This search seeks the shear strain between [010] and [001] for which the mean nearest-neighbour distance of ZrO2 (P2_1/c) equals 2.0818 Å within 0.0004 Å. All runs are PBEsol calculations in the unnamed plane-wave code. Only the settings 0, +2.25, +4.5 and +6.75 % are available for calculation.

At 0 %, the first run yields 2.0825 Å.

A value that is too high at the end of the range leaves only one direction open. This was the case for the first run. The next run used +2.25 %. The calculation gave 2.0816 Å.

This result matches the target of 2.0818 Å within the tolerance. The search ends here, after two runs.

Interpolation between the runs puts exactly 2.0818 Å at about +1.75 %.